The question is at what biaxial strain in its plane the minimum direct gap of Pb2SeS (single layer) reaches 1.29 eV, to within 0.01 eV. It is answered by calculations with PBEsol in VASP 6.6.1. Worth bearing in mind that runs are limited to -1.5, -0.75, 0, +0.75 and +1.5 %.

At 0 % the calculation returns 1.25 eV. As the value is too low and a single run gives no direction, the next run is at +1.5 %. It comes out at 1.34 eV. By a linear estimate the target sits at about +0.67 %, so the next run is at the nearest available setting, +0.75 %. Result: 1.29 eV. That is within the tolerance of the target, so the search stops here after three runs.

For the record, every run described above, oldest first:

```
strain (%),minimum direct gap (eV)
0,1.25
1.5,1.34
0.75,1.29
```